Which of 12 crystals of space group P-3m1 that contain selenium has a density of 7.3 g/cm³, within 0.2 g/cm³? We calculate the density one candidate at a time with PBE in VASP.

For all candidates, the mean atomic mass is available beforehand:

```
candidate	mean atomic mass (u)
Ti2Se3	66.5
SnPb5Se6	135.7
Si3Bi2TeSe2	98.5
Si4Se	38.3
Sc2SnSe5	75.4
ZnCd2Se3	87.9
MgCd2Se3	81.0
Mg3Se4	55.5
PdPt2Se3	122.2
Si3Se2	48.4
SnPb2Se3	128.3
Cd2Se5	88.5
```

Guided by earlier results for crystals of space group P-3m1 that contain selenium, in which the density is mostly higher where the mean atomic mass is higher, the search proceeds accordingly.

We start with Mg3Se4, which gives 4.1 g/cm³. The result falls short of the target. We turn to Si3Bi2TeSe2, whose mean atomic mass is higher at 98.5 u, and obtain 6.0 g/cm³. Drawing a straight line through the last two results suggests a mean atomic mass near 127.9 u. The nearest remaining candidate is SnPb2Se3 (128.3 u), giving 7.3 g/cm³. No further candidates need to be examined, since this crystal meets the tolerance.